To find the pressure at which KHf2AsO6 (Amm2) has a lattice parameter a of 8.06 Å (within 0.01 Å), I ran a series of r2SCAN calculations in VASP. Please keep in mind that only 0, 3, 6 and 9 GPa can be computed. Intermediate settings are not accessible.

At 0 GPa, the calculation gives 8.13 Å. At this point the result is too high. It is known that pressure usually shortens the lattice parameters, so the search moves to 6 GPa. This gives 8.06 Å. This agrees with 8.06 Å within the tolerance, so no further runs are needed.